### A hunt through crystals of three elements for a target net spin moment per atom

Out of 11 crystals of three elements, which one comes to a net spin moment per atom of 1.200 μB, within 0.050 μB? We check the candidates one after another with PBE in VASP 6.6.1. From previous calculations, the candidates have these values of density of states near the Fermi level:

| candidate | DOS within 0.2 eV of the Fermi level (states/eV per atom) |
|---|---|
| VWO5 (Amm2) | 0.312 |
| Mn6SnBi (P-6m2) | 0.846 |
| CrGa8W (C2/m) | 0.361 |
| FeNi2Pt (Pmm2) | 0.842 |
| Al3CoN (R3m) | 0.675 |
| ZrCo3Si4 (Pmm2) | 0.548 |
| LaCoO3 (R-3c) | 0.760 |
| Mn3SnN (Pm-3m) | 0.829 |
| NbMnRu2 (Heusler) | 0.743 |
| IrWO5 (Amm2) | 0.264 |
| VMnO4 (Cmmm) | 0.447 |

For crystals of three elements, earlier results show that density of states near the Fermi level and net spin moment per atom tend to rise together: a higher density of states near the Fermi level mostly means a larger net spin moment per atom. We use this to pick the next candidate.

1. The first candidate is Mn6SnBi, with a net spin moment per atom of 1.302 μB.
2. The result is above the target, so we turn to a crystal with a lower density of states near the Fermi level, namely LaCoO3 (0.760 states/eV per atom), which gives 0.258 μB.
3. On a straight line through the last two results, the target falls at a density of states near the Fermi level of about 0.838 states/eV per atom. So we try FeNi2Pt, the closest one left at 0.842 states/eV per atom, and get 1.193 μB.

This crystal fits the target of 1.200 μB, and the search ends here.